Calculations with HSE06+D3 in VASP tell us at which pressure the band gap of SiS2 (CdI2 type) equals 1.8 eV within 0.1 eV. Only the settings 0, 2, 4 and 8 GPa are available for a run, and the search stays within them.

Starting at 0 GPa, we find 2.3 eV. The search starts at the end of the available range, but the value there is too high. As a result, every remaining candidate lies on one side, and 4 GPa comes next. It yields 2.1 eV. A linear estimate gives about 10.0 GPa. Since 8 GPa is the nearest available setting, we run it and get 1.8 eV. This lies within the tolerance, so the search stops after three runs.